### Finding a crystal with a target substitution energy among nitrogen-doped crystals

Which of 9 nitrogen-doped crystals has a substitution energy of 2.45 eV, within 0.07 eV? To answer this, we run SevenNet-0 calculations in SevenNet, one candidate at a time. The table below lists the change in volume per atom for each candidate, taken from earlier calculations.

```
candidate  crystal structure                                                             defect  change in volume (%)
MgGe2O5                   Pc                                          N-doped, cell of 32 atoms                  1.14
CuO                 P4_2/mmc                                          N-doped, cell of 32 atoms                 -0.38
SrCuO2                P4/mmm                                          N-doped, cell of 32 atoms                  0.15
SiO2                  P3_221                                          N-doped, cell of 27 atoms                  0.78
HfNb3O8                 Immm                                          N-doped, cell of 24 atoms                  0.44
KS                     P-62m                                          N-doped, cell of 36 atoms                 -0.66
Mg2ZnO3                P-3m1  N-doped, +3% biaxial strain in the (0001) plane, cell of 24 atoms                  0.07
MgZnO2                  R-3m                                          N-doped, cell of 28 atoms                  0.00
YAgO2               P6_3/mmc                                          N-doped, cell of 32 atoms                  0.02
```

For nitrogen-doped crystals, earlier results link a larger change in volume per atom to a higher substitution energy in most cases, and this guides the choice. For the first candidate, N-doped Mg2ZnO3, we obtain 4.42 eV. This is above the target, so we pick a crystal with a smaller change in volume per atom next: N-doped KS, with a change in volume per atom of -0.66 %. It gives 2.49 eV. That is close enough to 2.45 eV, and the search ends with this crystal.